The question is at which biaxial strain in the (0001) plane the strain normal to the plane of InGe2SbTe5 (P3m1) reaches -3.105 %, to within 0.300 %. Calculations with the unnamed plane-wave code at the r2SCAN+rVV10 level are used to answer it. Calculations are, however, available only at -2.4, -1.2, +1.2 and +2.4 %, so the answer must be drawn from these settings alone.

A first calculation at +1.2 % produces -1.561 %. Because a crystal that is stretched in a plane usually gets thinner across it, a value that is too high indicates which side of the range to explore. The next run, at +2.4 %, yields -3.086 %. With the target met to within the tolerance, nothing further is required.